Goal: a density of 8.91 g/cm³ for TiSnPb2O6 (Fm-3m), within 0.01 g/cm³, by adjusting the biaxial strain in the (001) plane. All runs use r2SCAN+SOC in the unnamed code. The available settings are -2.25, -1.5, -0.75 and 0 %. I cannot run the calculation at any other value.

At 0 %, the first calculation yields 8.75 g/cm³.

So far the result has been too low. Stretching a crystal usually lowers its density, which is why I chose -0.75 % for the next run. The result was 8.83 g/cm³.

Drawing a straight line through the last two points, I expect the target at about -1.50 %. The run at -1.5 %, the nearest setting, gives 8.91 g/cm³.

This result is close enough to the target of 8.91 g/cm³, and I end the search after three runs.